**Adjusting uniaxial strain along z to set the pressure of Re (hcp)**

Target: pressure of Re (hcp) equal to 2.2 GPa, tolerance 0.8 GPa. Variable: uniaxial strain along z. Method: PBEsol. Program: the unnamed code. Runs are available only at the following settings: -3, -2.5, -2, -1.5, -1, -0.5, +0.5, +1, +1.5, +2, +2.5 and +3 %.

The first run is made at -1 % and gives 4.1 GPa. As stretching a crystal lowers the pressure in it, a value that is too high indicates on which side to continue. The next run uses +1 % and yields -3.8 GPa. A straight line through the last two runs reaches the target at about -0.52 %. The nearest available setting is -0.5 %, which gives 2.0 GPa. The tolerance is met. No further runs are made.